For LaAgO2 (R-3m), we search for the pressure that brings the lattice parameter c to 18.05 Å, within 0.02 Å. Each run uses PBEsol in the unnamed code. The available runs use 0, 2.5, 5 and 10 GPa, and nothing lies in between.

We start at 0 GPa and obtain 18.18 Å. So far the value is too high. We know that pressure usually shortens the lattice parameters. This points to 2.5 GPa as the next setting, and it yields 18.08 Å.

The value moves toward the target without reaching it. A run further on, at 5 GPa, returns 18.00 Å. Since 18.05 Å falls between the results of the adjacent settings 2.5 GPa and 5 GPa, and both lie outside the tolerance, no setting succeeds. The nearest is 2.5 GPa with 18.08 Å. A linear estimate puts the target at roughly 3.4 GPa.